## Selection by density from crystals that contain aluminium

Which of 8 crystals that contain aluminium has a density of 3.65 g/cm³, within 0.08 g/cm³? Density is calculated for one candidate at a time with LDA in VASP. Mean atomic mass of the candidates, known in advance:

```
candidate        structure  mean atomic mass (u)
Al2Ga2In4Sb3As5         Pm                 87.04
ZnAl2Se2S2            Cmm2                 48.77
Al6AsP5              P-4m2                 32.64
Al6Sb5As              P3m1                 70.47
AlGa5AsP5               Cm                 50.45
La2Al3In              Pmm2                 78.93
TiTa5Al2C4            P3m1                 87.89
Al4TeSe2S              R3m                 53.19
```

For crystals that contain aluminium, earlier results indicate that the density is mostly higher where the mean atomic mass is higher. Candidates are selected accordingly.

La2Al3In is calculated first. Result: 5.52 g/cm³. This is too high, so a crystal with a lower mean atomic mass is next: Al6Sb5As, with 70.47 u. It gives 4.22 g/cm³. Too high. Next candidate with a lower mean atomic mass: Al4TeSe2S (53.19 u), result 3.60 g/cm³. This is the crystal being searched for, and the search ends.